### Setting the lattice parameter b of Sr2CuO3 (Immm) by varying the share of Sr replaced by Pb

We ask at which share of Sr replaced by Pb the lattice parameter b of Sr2CuO3 (Immm) reaches 3.9677 Å, within 0.0020 Å. We answer this with MACE-MPA-0 calculations in MACE 0.3.16. Calculations are available only at 0, 25, 50, 75 and 100 %.

We start at 100 %. This gives 3.9998 Å. A value that is too high results from the first, extreme setting. Only the settings on one side stay in play. 50 % follows and gives 3.9830 Å. Fitting a straight line to the last two points gives roughly 4 %. The nearest setting we can use is 0 %. It returns 3.9668 Å. With this result inside the tolerance, the search stops.